# Searching among crystals of space group I-4 for a target band gap

The aim is to find which of 11 crystals of space group I-4 has a band gap of 0.861 eV, within 0.100 eV. The band gap is calculated for one candidate at a time with r2SCAN in VASP 6.6.1.

For each candidate, the formation energy was already available from earlier calculations:

<table>
<tr><th>candidate</th><th>formation energy (eV/atom)</th></tr>
<tr><td>Ga2AgAuS4</td><td>-0.5453</td></tr>
<tr><td>Sc2CuAgS4</td><td>-1.3208</td></tr>
<tr><td>AlAsS4</td><td>-0.5389</td></tr>
<tr><td>Ba2WTeO8</td><td>-2.4148</td></tr>
<tr><td>AlAgSnTe4</td><td>-0.3321</td></tr>
<tr><td>Cd2SiGeP4</td><td>-0.2226</td></tr>
<tr><td>BaZrHfSnO6</td><td>-3.1595</td></tr>
<tr><td>Be2GeSnP4</td><td>-0.3040</td></tr>
<tr><td>ZnCu2PbSe4</td><td>-0.4168</td></tr>
<tr><td>SiGeSn2O8</td><td>-2.0231</td></tr>
<tr><td>GaIn4As5</td><td>-0.4008</td></tr>
</table>

Earlier results for crystals of space group I-4 show that those with a higher formation energy mostly have a smaller band gap. This was used to guide the choice of the next candidate.

Starting with GaIn4As5, the calculated band gap is 0.208 eV. The result is below the target, so we choose a crystal with a lower formation energy, namely Sc2CuAgS4 (-1.3208 eV/atom). It gives 1.534 eV. A straight line through the last two results puts the target at a formation energy of about -0.8539 eV/atom. Of the remaining candidates, Ga2AgAuS4 comes nearest (-0.5453 eV/atom), and it gives 0.905 eV. The search stopped here, since this crystal gives the required value within the tolerance.